Question: at which biaxial strain in the (001) plane does the in-plane stress of In4As3P (Pmm2) reach 1.7 GPa, within 0.2 GPa? The answer is obtained from PET-MAD-S 1.6 calculations in UPET. Calculations are available only at -2.4, -1.2, +1.2 and +2.4 %.

Run 1: +1.2 %, result 0.8 GPa. The result is too low. The next setting, +2.4 %, was taken on the side indicated by the fact that more stretching needs more tensile stress. It gave 1.6 GPa. This is within the tolerance of the target, and the search ends.